Finding the pressure that gives HfTiPb2O6 (P4/mmm) the wanted volume per atom

Goal: the pressure that brings the volume per atom of HfTiPb2O6 (P4/mmm) to 13.1 Å³, within 0.1 Å³. Each run is a calculation with MACE-MPA-0 in MACE. For reference, the settings that can be run are 0, 5, 10, 15 and 20 GPa. Values in between cannot be computed directly.

Starting at 15 GPa, the calculation gives 12.5 Å³. The value so far is too low. Since pressure lowers the volume per atom, the next run moves to 5 GPa, which gives 13.1 Å³. This lies within the tolerance of the target, so the search ends here.